Here it is shown how the strain along [001] under uniaxial stress can be found at which the density of FeNiPt2 (P4/mmm) equals 15.145 g/cm³ to within 0.010 g/cm³. Each run is a calculation with MACE-MPA-0 in MACE 0.3.16. Calculations can be run only at the following settings: -2.4, -1.2, 0, +1.2 and +2.4 %.

First, the calculation is run at +2.4 %, giving 15.030 g/cm³. The result obtained so far is too low. This can be corrected by using the fact that stretching a crystal usually lowers its density. On that basis +1.2 % is chosen, giving 15.090 g/cm³. The next setting is found with a straight line through the last two runs, which meets the target at about +0.1 %. At 0 %, the nearest setting available, a value of 15.144 g/cm³ is obtained. This is within the tolerance, so the search is complete.

The table below summarises the runs described above, listed in the order in which they were performed.

```
strain (%)	density (g/cm³)
2.4	15.030
1.2	15.090
0	15.144
```